Which of the crystals that contain oxygen has the desired shear modulus?

Calculations with MACE-MPA-0 in MACE 0.3.16 are used to identify which of 10 crystals that contain oxygen reaches a shear modulus of 77 GPa, within 2 GPa. The candidates are treated one at a time.

The table below lists the candidates together with their formation energy, as obtained in earlier calculations.

| candidate | formation energy (eV/atom) |
|---|---|
| CuBiO3 (R-3c) | -0.92 |
| Sc6Ga2O (Fm-3m) | -1.00 |
| Hf2SnPbO6 (P4/mmm) | -2.65 |
| ZrNbO4 (P2_1) | -3.03 |
| HfSi2Ge4SnO16 (C2/m) | -2.20 |
| Li2GeSnN2O2 (Pc) | -1.12 |
| Li2CdGeO4 (Pmn2_1) | -1.91 |
| LuTaO4 (P2_1) | -3.42 |
| Zn2AlInO5 (P6_3/mmc) | -2.04 |
| Li2ZnSeO (P4/mmm) | -1.35 |

Earlier results for crystals that contain oxygen show that those with a higher formation energy mostly have a lower shear modulus, and this guides the choice among the candidates.

The first calculation, for Li2GeSnN2O2, yields 45 GPa.

Since the value is too low, the next candidate should have a lower formation energy. Zn2AlInO5, with -2.04 eV/atom, gives 51 GPa.

Too low, then. Moving to a lower formation energy leads to Hf2SnPbO6 (-2.65 eV/atom), for which the calculation returns 77 GPa.

This is the crystal the search was meant to find, and it took three runs to reach it.